Using PBE in VASP 6.6.1, we look for the strain along [010] under uniaxial stress that brings the volume per atom of TiNiSi (Pnma) to 13.39 Å³, within 0.02 Å³. The set of allowed settings is limited to -3, -1.5, 0, +1.5 and +3 %.

The search begins with a run at 0 %, which gives 13.22 Å³.

At this point the value is too low. It is known that stretching a crystal usually gives it more volume, so the search moves to +1.5 %. The result there is 13.29 Å³.

From the last two runs, a linear estimate gives about +3.6 %. The run at +3 %, the nearest setting available, yields 13.38 Å³.

That is close enough to 13.39 Å³, and no further runs are needed.